We determine the biaxial strain in the (11-20) plane at which Al2Ga2InN5 (R3m) attains a mean nearest-neighbour distance of 1.913 Å to within 0.001 Å, using PBEsol in VASP. The accessible settings are restricted to -2.4, -1.6, -0.8 and 0 %.

The search begins at 0 %, with a result of 1.932 Å.

The value obtained so far is too high. It is known that stretching a crystal usually moves its atoms apart, so the search moves to -0.8 % and obtains 1.922 Å.

A linear estimate from the last two points places the target near -1.52 %. We run the closest setting, -1.6 %, and obtain 1.913 Å.

The result is close enough to the target of 1.913 Å, so no further runs are needed.

The complete sequence of runs is given in the table below.

```json
[
  {"strain (%)": 0, "mean nearest-neighbour distance (Å)": 1.932},
  {"strain (%)": -0.8, "mean nearest-neighbour distance (Å)": 1.922},
  {"strain (%)": -1.6, "mean nearest-neighbour distance (Å)": 1.913}
]
```